**Finding the biaxial strain in the (10-10) plane at which In2PN (P3m1) reaches a set mean nearest-neighbour distance**

Using LDA in CP2K, runs at several settings of biaxial strain in the (10-10) plane are made until the mean nearest-neighbour distance of In2PN (P3m1) lies within 0.001 Å of 2.255 Å. Runs can be done only at -0.8, 0, +0.8 and +1.6 %.

Run one is made at +1.6 % and gives 2.262 Å. Here the value is too high. It is known that stretching a crystal usually moves its atoms apart, so +0.8 % is chosen next. The run gives 2.258 Å. A straight line through the last two runs reaches the target at about +0.20 %. The nearest available setting is 0 %, which gives 2.255 Å. This is within the tolerance, so the search ends here.

For reference, here are all the runs in the sequence in which they were made.

| strain (%) | mean nearest-neighbour distance (Å) |
|---|---|
| 1.6 | 2.262 |
| 0.8 | 2.258 |
| 0 | 2.255 |